Among 14 nitrogen-doped crystals, one is sought whose substitution energy equals 5.46 eV to within 0.20 eV. Candidates are calculated in turn with SevenNet-l3i5, using SevenNet 0.13.0.

Listed below is the change in volume per atom of each candidate, as found in earlier calculations.

| candidate | crystal structure | defect | change in volume (%) |
|---|---|---|---|
| TiCrC2 | R-3m | N-doped, cell of 28 atoms | -0.17 |
| Ba2NbGaO6 | P4/mmm | N-doped, cell of 40 atoms | 0.17 |
| Ba2LaTaO6 | R-3 | N-doped, cell of 30 atoms | 0.40 |
| Zr4Pd2O | Fd-3m | N-doped, cell of 28 atoms | -0.14 |
| Zr2HfTiO8 | P2 | N-doped, cell of 48 atoms | 0.48 |
| ZnS | wurtzite | N-doped, cell of 36 atoms | -2.43 |
| SiO2 | P6_322 | N-doped, cell of 36 atoms | 0.74 |
| CuO | P4_2/mmc | N-doped, cell of 32 atoms | -0.34 |
| ZnGaTlO4 | R3m | N-doped, cell of 28 atoms | 0.25 |
| SiBi12O20 | I23 | N-doped, cell of 33 atoms | 0.77 |
| Si4SnC5 | P3m1 | N-doped, cell of 40 atoms | -0.24 |
| IrRuO4 | Cmmm | N-doped, −1.5% biaxial strain in the (100) plane, cell of 24 atoms | -0.18 |
| ScZnGaO4 | R3m | N-doped, cell of 28 atoms | 0.52 |
| Ba2Nb5O9 | P4/mmm | N-doped, cell of 32 atoms | 0.04 |

Among nitrogen-doped crystals, a larger change in volume per atom has generally gone together with a higher substitution energy in earlier results, and the search makes use of this.

1. Starting with N-doped ZnS, one obtains a substitution energy of 2.80 eV.
2. As the result falls short of the target, the next candidate should have a larger change in volume per atom. N-doped CuO, with -0.34 %, gives 2.83 eV.
3. Since the value is too low, N-doped ScZnGaO4 is calculated next, its change in volume per atom (0.52 %) being larger. The result is 5.21 eV.
4. A larger change in volume per atom is called for, as the last value was too low. For N-doped SiO2, with a change in volume per atom of 0.74 %, the calculation gives 5.37 eV.

This value agrees with the target of 5.46 eV within the tolerance, so this crystal is the one sought.